# Finding the biaxial strain in the (001) plane that gives AlGaO3 (Cm) the wanted effective hole mass

The question is simple to state: what biaxial strain in the (001) plane gives AlGaO3 (Cm) an effective hole mass of 4.592 mₑ, to within 0.050 mₑ? Calculations with PBE+D3(BJ) in CP2K 2026.2 provide the answer. The crystal structures used here had already been relaxed with PBE. The settings at which I am able to carry out runs are -0.5, 0, +0.5 and +1 %.

My first run is at 0 %. The result is 4.059 mₑ.
This falls short of the target. To learn which way the value moves, I need a second run, and at −0.5 % I get 3.692 mₑ.
If I draw a straight line through the last two results, it meets the target near +0.73 %. I run the closest available setting, +0.5 %, and obtain 4.170 mₑ.
Fitting a straight line through the two latest runs, I estimate +1.38 %. At +1 %, the closest setting available, the value is 4.596 mₑ.
With this I have reached 4.592 mₑ within the tolerance, after four runs in all.